### Finding a crystal with a chosen Debye temperature among crystals of two elements

The question is which of 9 crystals of two elements reaches a Debye temperature of 800 K, to within 9 K. Each candidate is calculated in turn using PBEsol in VASP 6.6.1. Earlier calculations give the following values of volume per atom for the candidates.

```
candidate,volume per atom (Å³)
ScRu (CsCl type),15.907
NbMo3 (P2/m),15.800
Ge3Pb (P-4m2),26.982
BaMg2 (P6_3/mmc),32.358
HfCo2 (cubic Laves),12.867
AuCl (I4_1/amd),24.585
NbPt3 (P6_3/mmc),15.370
RuB2 (Fddd),8.763
TiIn (P4/mmm),18.422
```

The choice was guided by earlier results for crystals of two elements, among which those with a larger volume per atom mostly have a lower Debye temperature.

For the first candidate, TiIn, the result is 365 K.

The result is below the target, so we choose a crystal with a smaller volume per atom, namely HfCo2 (12.867 Å³). It gives 402 K.

The value lies below the target. The next candidate, RuB2, has a smaller volume per atom of 8.763 Å³ and gives 805 K.

This crystal meets the target within the tolerance, which ended the search after three runs.